Calculations with PBEsol in VASP search 9 crystals of space group Pca2_1 that contain oxygen for a minimum direct gap of 5.57 eV, within 0.10 eV, one candidate at a time. The following table reports the volume per atom of each candidate as known from earlier calculations.

```
candidate  volume per atom (Å³)
HfO2                       10.9
LiSiNO                      9.8
LiSnNO                     12.9
LiGeNO                     10.9
SnPbO3                     14.8
NaGeNO                     13.0
ZnSnO3                     11.1
ZrO2                       11.2
MgSnO3                     11.0
```

The choice follows a trend from earlier results for crystals of space group Pca2_1 that contain oxygen: those with a larger volume per atom mostly have a smaller minimum direct gap.

First in line is ZnSnO3, with a calculated minimum direct gap of 0.68 eV.

Since the value is too low, the search moves to LiSiNO, whose volume per atom is smaller at 9.8 Å³. Its result is 5.51 eV.

This crystal fits the target of 5.57 eV, and the search concludes after two runs in total.